# The mean nearest-neighbour distance across crystals that contain aluminium: locating a target value

Which of 13 crystals that contain aluminium has a mean nearest-neighbour distance of 2.674 Å (tolerance 0.030 Å)? Candidates are evaluated sequentially with PET-OMat-S in UPET. For guidance, the already known mean atomic mass of the candidates is tabulated below.

```
candidate,structure,mean atomic mass (u)
TaAl10Re,P312,53
Al3SbAs2,Imm2,59
MgAlGaO4,R3m,26
Al7In2Ni6,R3,51
GaAl3N4,Pm-3m,26
TmAl3,Cu3Au type,62
Al3In2Sb4P,R3m,83
Al3SbAsN,P3m1,49
Y4AlGaSb6,Pm,99
AlIn3N4,P3m1,53
EuAl2In2,Imm2,87
AlIn2SbN2,Imm2,68
AlGa2InSb4,Amm2,96
```

For crystals that contain aluminium, a larger mean nearest-neighbour distance is mostly found together with a higher mean atomic mass, according to earlier results. Candidates are chosen accordingly. For Al3SbAsN, the first candidate, the calculated mean nearest-neighbour distance is 2.241 Å. The value falls short of the target. EuAl2In2, whose mean atomic mass is higher at 87 u, is calculated next. It gives 2.861 Å. Linear estimate: mean atomic mass of about 76 u. Among the remaining candidates, Al3In2Sb4P (83 u) is nearest and yields 2.643 Å. We find no crystal that meets the criterion. The expected mean atomic mass lies between 83 u and 87 u, as inferred from the computed values and the rule used to select candidates. None of the candidates not yet computed has a mean atomic mass in that range. The closest computed value, 2.643 Å, belongs to Al3In2Sb4P.